Screening crystals of three elements by volume per atom

One at a time, candidates from 12 crystals of three elements are calculated with revPBE in SIESTA 5.4.2 until one shows a volume per atom of 15.6 Å³, within 0.4 Å³.

The following table gives the known mean atomic mass of every candidate.

<table>
<tr><th>candidate</th><th>structure</th><th>mean atomic mass (u)</th></tr>
<tr><td>YHSe</td><td>P-6m2</td><td>56.3</td></tr>
<tr><td>TiRe2Mo</td><td>Heusler</td><td>129.1</td></tr>
<tr><td>Al2NiRh</td><td>P4/mmm</td><td>53.9</td></tr>
<tr><td>TaWMo2</td><td>P2/m</td><td>139.2</td></tr>
<tr><td>HfWO5</td><td>I4mm</td><td>63.2</td></tr>
<tr><td>Ti3NbN4</td><td>P4/mmm</td><td>36.6</td></tr>
<tr><td>AlGaO3</td><td>Cm</td><td>28.9</td></tr>
<tr><td>HfTiO4</td><td>I4_1/a</td><td>48.4</td></tr>
<tr><td>Al3InN4</td><td>Pmmm</td><td>31.5</td></tr>
<tr><td>GeSnPb2</td><td>P3m1</td><td>151.4</td></tr>
<tr><td>ZnAl2Pd</td><td>Heusler</td><td>56.4</td></tr>
<tr><td>BaTiO3</td><td>cubic perovskite</td><td>46.6</td></tr>
</table>

Since earlier results for crystals of three elements mostly pair a higher mean atomic mass with a larger volume per atom, the candidates are chosen accordingly.

1. The calculation for the first candidate, Ti3NbN4, yields 10.1 Å³.
2. This is too low, so a crystal with a higher mean atomic mass comes next: HfWO5, with a mean atomic mass of 63.2 u. It gives 19.9 Å³.
3. A straight line through the last two results puts the target at a mean atomic mass of about 51.5 u. Among the crystals left, Al2NiRh comes nearest, with 53.9 u, and it gives 13.0 Å³.
4. A straight line through the last two results suggests a mean atomic mass near 57.4 u. ZnAl2Pd, at 56.4 u, is the nearest remaining candidate and yields 15.3 Å³.

The search ends with ZnAl2Pd, whose value of 15.3 Å³ lies within the tolerance, after four runs.